Screening crystals that contain aluminium for a specified elastic constant C44

To find which of 13 crystals that contain aluminium reaches an elastic constant C44 of 98.74 GPa within 4.00 GPa, the elastic constant C44 is calculated for one candidate after another with PBEsol in Quantum ESPRESSO. From earlier calculations, the formation energy values are as follows.

| candidate | formation energy (eV/atom) |
|---|---|
| AlFe3H (Pm-3m) | -0.21 |
| YAl2InN4 (I-4) | -1.08 |
| Al2HgTe4 (I-4) | -0.33 |
| ZnAlCo (half-Heusler) | 0.02 |
| LiAlSn (half-Heusler) | -0.20 |
| Al2SbAs (P-4m2) | -0.25 |
| NaAlSi (P4/nmm) | -0.09 |
| Al2NiCu (Heusler) | -0.45 |
| AlBSbN (R3m) | -0.23 |
| Sc4AlN5 (I4/mmm) | -1.89 |
| Al3InP4 (I-42m) | -0.48 |
| LaAl3C3 (P6_3/mmc) | -0.17 |
| Al4Sb3As (P-4m2) | -0.18 |

Among crystals that contain aluminium, a higher formation energy mostly goes with a lower elastic constant C44, according to earlier results. The search uses this.

For NaAlSi, the first candidate, the elastic constant C44 comes out as 23.54 GPa. The result falls short of the target. Next is a crystal with a lower formation energy, Al3InP4 (-0.48 eV/atom), which gives 54.97 GPa. A straight line through the last two results puts the target at a formation energy of about -1.02 eV/atom. Of the remaining candidates, YAl2InN4 comes nearest, with -1.08 eV/atom. It gives 98.31 GPa. This is the crystal that was looked for, after three runs.